**Search among crystals of four elements for a chosen shear modulus**

The aim is to find, among 10 crystals of four elements, a crystal whose shear modulus is 46.2 GPa to within 4.0 GPa. The shear modulus was computed with SevenNet-l3i5 in SevenNet 0.13.0, one candidate at a time.

Below, the candidates are listed together with their volume per atom from earlier calculations.

```
candidate           volume per atom (Å³)
HfNbPb2O6 (I4/m)                   14.03
Sc2GeTe2Se2 (R-3m)                 29.79
VMnB2O6 (R-3)                       9.71
Y6AlGaC2 (Fm-3m)                   23.27
MgZn2CdS4 (Amm2)                   23.49
TaNb2Si9C12 (P31m)                 11.35
BaZrAl2O6 (P4/mmm)                 10.77
GaIn2Te2Se (P3m1)                  27.99
YSc4GaN6 (P2/m)                    11.84
Sc2AlGaO6 (P-6m2)                  10.97
```

In earlier results for crystals of four elements, the volume per atom and the shear modulus mostly move in opposite directions, so that a larger volume per atom goes with a lower shear modulus. We use this to pick candidates.

1. We started with VMnB2O6, which gives 56.4 GPa.
2. Since the result is too high, we moved to a larger volume per atom and calculated YSc4GaN6 (11.84 Å³), obtaining 113.6 GPa.
3. For YSc4GaN6, the value moved away from the target instead of toward it. Clearly the volume per atom is not the only factor, but the search goes on. Since the result is too high, we moved to a larger volume per atom and calculated MgZn2CdS4 (23.49 Å³), obtaining 16.0 GPa.
4. The value lies below the target. A crystal with a smaller volume per atom is therefore next: HfNbPb2O6, whose volume per atom is 14.03 Å³. It gives 49.0 GPa.

The search is complete: this is the crystal being looked for.